This example asks at which biaxial strain in the (001) plane the in-plane stress of MnCoNi6 (P4/mmm) equals -4.266 GPa, to within 0.400 GPa. We answer it by calculations in LAMMPS 22 Jul 2025 with MEAM. Calculations are available only at the following settings: -1.6, -0.8, +0.8 and +1.6 %.

Our starting point is +1.6 %, which gives 3.323 GPa. The value so far is too high. Since more stretching needs more tensile stress, the next setting should lie on the side this indicates, so we try -0.8 %. It gives -1.931 GPa. A straight line through the last two runs reaches the target at about -1.87 %. The nearest available setting is -1.6 %, which gives -4.011 GPa. With this, the target of -4.266 GPa is met within the tolerance, and the search is complete.

The following table gathers every run from this section, in the order in which it was performed.

```
strain (%)  in-plane stress (GPa)
1.6                         3.323
-0.8                       -1.931
-1.6                       -4.011
```